Finding a target ionisation energy among films that contain tin

We search 10 films that contain tin for an ionisation energy of 6.54 eV, within 0.10 eV. Each candidate is calculated in turn with LAK in VASP. A separate relaxation with r2SCAN gave the crystal structures used here. Earlier calculations provide the band gap for each candidate, as listed in the table.

\begin{tabular}{lrrr}
\hline
candidate & crystal structure & film & band gap (eV) \\
\hline
SnSeS(110) & Imma & 10.6 Å & 1.05 \\
Sn2TeSe(11-20) & R-3m & 8.7 Å & 0.96 \\
SnPbTeSe(100) & P4/nmm & 4.4 Å & 1.25 \\
SnSe(001) & rock salt & 9.0 Å & 0.54 \\
GeSnTeSe(11-20) & R3m & 8.4 Å & 0.98 \\
HfSnS4(110) & Imma & 10.3 Å & 1.61 \\
Si2Ge3Sn(010) & Imm2 & 18.2 Å, H-capped & 0.98 \\
HfSnO4(100) & Cmmm & 10.2 Å & 1.75 \\
SnPbTe2(110) & P4/mmm & 12.7 Å & 0.73 \\
Ge2SnO6(001) & C2/c & 10.6 Å & 1.92 \\
\hline
\end{tabular}

The choice follows a trend seen in earlier results for films that contain tin. Those with a larger band gap mostly have a higher ionisation energy. The first candidate is SnPbTeSe(100). Its ionisation energy comes out at 4.66 eV. This lies below the target. We therefore try Ge2SnO6(001), whose band gap is larger, at 1.92 eV. Its result is 7.53 eV. The last two results define a straight line. It meets the target at a band gap of about 1.69 eV. HfSnO4(100), at 1.75 eV, is nearest among those left. It yields 7.55 eV. For HfSnO4(100), the value moved away from the target, contrary to the rule of thumb. The band gap alone does not decide the result. We continue. Since the result is too high, HfSnS4(110) comes next. Its band gap of 1.61 eV is smaller. The calculation gives 6.54 eV. This is the crystal that was looked for. The search took four runs.